We ask at which pressure the lattice parameter c of YZrHf2 (P-6m2) reaches 10.282 Å within 0.003 Å, and answer this with PBEsol calculations in VASP. We compute this quantity only at 0, 0.5, 1 and 1.5 GPa.

A first calculation at 1 GPa gives 10.301 Å.

So far the value is too high. The known trend that pressure usually shortens the lattice parameters points toward 1.5 GPa, and the run there produces 10.284 Å.

The result meets the tolerance, and no further runs are needed.